The question is which share of Ru replaced by Co gives TiNbRu2 (P4/mmm) a maximum atomic spin moment of 1.150 μB, within 0.020 μB. It was answered by calculations with PBEsol in VASP. Calculations are available only at the following settings: 25, 50, 75 and 100 %.

Starting from 50 %, the first result is 1.237 μB. That is too high, and one run alone does not show which way to move, so a second run was made at 100 %. It gives 1.035 μB. From the last two runs, a linear estimate places the target at about 72 %. At 75 %, the closest available setting, the result is 1.153 μB. The search is finished: the result lies within the tolerance, reached in three runs.